# Finding the biaxial strain in the (001) plane that gives MgO (rock salt) a chosen band gap

We want to find the biaxial strain in the (001) plane at which MgO (rock salt) has a band gap of 6.89 eV, with a tolerance of 0.03 eV. To do this, we run G0W0@PBE calculations in ABINIT at several settings. The structures themselves come from an earlier relaxation with PBE, not from the method used for the properties. Only a fixed set of settings is available for the runs, namely -1.6, -0.8, 0, +0.8 and +1.6 %.

A first run at -1.6 % returns 7.11 eV. We started at the edge of the range of settings. That result was too high, which left only the settings on one side as candidates. Of these, -0.8 % came next, with a result of 7.00 eV. From a linear estimate based on the last two runs, about 0.00 % should reach the target. The closest setting available is 0 %, giving 6.90 eV. The value is within the tolerance, which completes the search after three runs.